**Locating the pressure at which MgSiO3 (Cmcm) attains a prescribed band gap**

We ask what pressure brings the band gap of MgSiO3 (Cmcm) to 13.368 eV, allowing a deviation of 0.010 eV. The answer is sought through calculations with LC-ωPBE in VASP. All structures had first been relaxed with HSE06, and the present calculations were carried out on these relaxed structures. It should be kept in mind that the available settings are restricted to 0, 1.5, 3 and 4.5 GPa, and no calculation can be performed between or beyond them.

We begin at 0 GPa, where the calculation gives 13.173 eV. Since the first run used a boundary setting and fell short of the target, there was no choice about the direction in which to proceed. The following run, with 1.5 GPa, gave 13.271 eV. Taking the last two results as lying on a straight line gives an estimate of about 3.0 GPa for the target. The closest setting available is 3 GPa, where the calculation gives 13.366 eV. With this value inside the tolerance, the search comes to an end.